At which biaxial strain in the (10-10) plane does the band gap of GaInO3 (R32) reach 3.30 eV, within 0.01 eV? Calculations with GLLB-SC in GPAW answer this. The crystal structures had been relaxed beforehand with another method, PBE. For this question the available settings are -2.25, -1.5, -0.75 and 0 %, and the answer must be drawn from among them.

The search starts at 0 %, where the calculation gives 3.20 eV. A value that is too low at the very edge of the range leaves only one side to search. Of the settings on that side, −0.75 % comes next. It gives 3.23 eV. Drawing a straight line through the last two results, we expect the target at about −2.50 %. The closest setting we can use is −2.25 %. It gives 3.30 eV. This lies within the tolerance of the target, so the search ends after three runs.